Target mean nearest-neighbour distance for Al2In3AsN4 (R3m): a search over the share of N replaced by P

I looked for the share of N replaced by P at which the mean nearest-neighbour distance of Al2In3AsN4 (R3m) reaches 2.04 Å, within 0.02 Å, by calculating it with r2SCAN in VASP. Only 0, 25, 50, 87.5 and 100 % can be used as settings.

A first run at 50 % results in 2.19 Å. Because the result is too high and a single point gives no direction, the next run was at 25 %. It yields 2.13 Å. Since the last step did not go far enough, I moved on to 0 % and obtained 2.05 Å. That is close enough to the target of 2.04 Å, and no further runs were needed.